**How to tune the band gap of LiLaTi2O6 (I-42m) through the pressure**

At which pressure does the band gap of LiLaTi2O6 (I-42m) reach 4.38 eV? We allow a tolerance of 0.01 eV and find the answer with PBEsol0 calculations in VASP 6.6.1. The atomic positions and cell shapes come from an earlier relaxation with r2SCAN. It helps to know from the start that runs are possible only at 0, 3, 6 and 9 GPa and at no setting in between.

The first run, at 0 GPa, gives 4.25 eV. With 6 GPa, the next run gives 4.38 eV. We chose this setting because the first run, made at one end of the range, gave a value that was too low, which leaves only the settings on one side. This is within the tolerance, so we stop. In total the search needed two runs.